# Mg3Te2Se (P3m1): the biaxial strain in the (0001) plane needed for a wanted in-plane stress

At which biaxial strain in the (0001) plane does the in-plane stress of Mg3Te2Se (P3m1) reach 0.19 GPa, within 0.02 GPa? I answer this with CHGNet 0.3.0+D3(BJ) calculations in the chgnet package. I can run calculations only at the following settings: -1, -0.5, +0.5 and +1 %.

I start at +0.5 % and obtain 0.06 GPa.

My current result is too low, and more stretching needs more tensile stress. I therefore chose +1 % and obtained 0.18 GPa. The value is close enough to 0.19 GPa, so I end the search after two runs.